The aim is a heat capacity at 300 K of 17.5 J/(K·mol of atoms) for YB2 (P6/mmm), within 0.1 J/(K·mol of atoms), and the setting to vary is the pressure. Each run is a PET-OMAD-S calculation in UPET. Keep in mind that the only settings I am able to compute are 0, 4, 8 and 12 GPa.

At 0 GPa I obtain 18.2 J/(K·mol of atoms). My first run used a setting at one end of the range, and the value came out too high. That leaves settings on one side only, so I try 4 GPa next, which gives 17.8 J/(K·mol of atoms).

Drawing a straight line through the last two results, I expect the target near 7.0 GPa. I take the closest available setting, 8 GPa, and get 17.5 J/(K·mol of atoms). The result lies within the tolerance of the target, so I am done after three runs.